Setting biaxial strain in the (0001) plane for a target in-plane stress in MoS2 (P6_3/mmc)

This entry seeks the biaxial strain in the (0001) plane at which MoS2 (P6_3/mmc) has an in-plane stress of 3.985 GPa. A deviation of 0.900 GPa is accepted. The runs use PBE+D3(BJ) in GPAW 26.7.0. The permitted settings are -3, -1.5, +1.5 and +3 %. Runs at other settings are not possible.

The search starts at -3 %. The value there is -9.432 GPa. The result up to now is too low. The relevant fact is that more stretching needs more tensile stress. This points toward +1.5 %. At +1.5 % the value is 4.011 GPa. This lies within the tolerance, and the search ends. Interpolating between the runs gives about +1.49 % for exactly 3.985 GPa.